Screening crystals of space group P3m1 that contain arsenic by band gap

Which of 10 crystals of space group P3m1 that contain arsenic has a band gap of 0.28 eV, within 0.07 eV? The band gap is calculated with mBJ in VASP, one candidate at a time. The crystal structures had been relaxed with PBEsol before these calculations. Each candidate comes with its mean atomic mass, which is already known:

```
candidate,mean atomic mass (u)
GaInAs2,83.6
Al2AsP,40.0
Al2BiAs,84.5
Ga3As2P,65.0
Al3As2P,43.6
Al2GaAs2P,50.8
Mg2AsI,62.6
Al3SbAsP,51.4
Ga3SbAsP,72.8
Al2GaSb2As,73.7
```

The choice of candidate rests on a trend from earlier results for crystals of space group P3m1 that contain arsenic. Those with a higher mean atomic mass mostly show a smaller band gap.

For the first candidate, Ga3SbAsP, the result is 0.46 eV. The result is too high. With a higher mean atomic mass of 73.7 u, Al2GaSb2As is next and gives 0.27 eV. The match is within the tolerance, so the search over crystals is complete.